## Locating a target shear modulus among crystals of space group Imm2

Among 10 crystals of space group Imm2, the one with a shear modulus of 41.1 GPa, within 2.0 GPa, was sought. The shear modulus was calculated for one candidate at a time at the MACE-MPA-0 level with MACE 0.3.16.

Values of the mean nearest-neighbour distance are available from earlier calculations for all candidates and are collected in the following table.

| candidate | mean nearest-neighbour distance (Å) |
|---|---|
| Al3In2Sb4As | 2.67 |
| AlGa2P3 | 2.38 |
| Zr3MoN2 | 2.18 |
| Mg3Te2Se | 2.67 |
| CaAl2Ga2 | 2.70 |
| Al3CoCu3 | 2.50 |
| MgZn2CdGe2O8 | 1.97 |
| HfTi3Si8 | 2.51 |
| Fe3CoNi3 | 2.49 |
| La2Al2GaAs | 2.74 |

Candidates were selected with the help of earlier results for crystals of space group Imm2, which show that a larger mean nearest-neighbour distance mostly coincides with a lower shear modulus.

For Fe3CoNi3, the first candidate, the shear modulus was calculated as 68.2 GPa. A crystal with a larger mean nearest-neighbour distance was required, since the result was too high. For La2Al2GaAs, with 2.74 Å, the calculation yielded 40.7 GPa. This crystal matches the target of 41.1 GPa within the tolerance and was accordingly taken as the result of the search.